To determine which of 12 crystals of space group Amm2 has a bulk modulus of 135.88 GPa (tolerance 5.00 GPa), successive PET-OMat-S calculations were performed in UPET 0.3.1, one candidate at a time. Prior calculations have established the volume per atom of all the candidates, and we summarise them as follows.

| candidate | volume per atom (Å³) |
|---|---|
| MnFeNi9Pt | 11.5 |
| SrZrGa2Pb2 | 27.3 |
| Al5CoPt3Ru | 13.8 |
| LaZrGa2Pb2 | 25.8 |
| Ti2VSi3 | 14.1 |
| NbFePb2O6 | 13.7 |
| Si7C | 17.6 |
| Hf2NiCu | 16.6 |
| ZrTi9Ge6 | 16.6 |
| Pd5PtGe3 | 15.6 |
| Ti6BC3 | 10.9 |
| Al5CoNi3Ru | 12.3 |

In previous work on crystals of space group Amm2, crystals with a larger volume per atom were found for the most part to have a lower bulk modulus. This observation informed the order in which candidates were examined.

Al5CoNi3Ru was calculated first, with a bulk modulus of 166.73 GPa. The result lies above the target. The next candidate, Pd5PtGe3, has a larger volume per atom (15.6 Å³) and gave 151.26 GPa. Linear estimation from the two most recent results points to a volume per atom of about 18.9 Å³. Among the remaining crystals, Si7C, with 17.6 Å³, is closest and gave 96.06 GPa. With the result below the target, the search moved to Hf2NiCu, whose volume per atom is smaller at 16.6 Å³, and obtained 136.43 GPa. As the value lies within the tolerance, this is the crystal sought, found after four runs.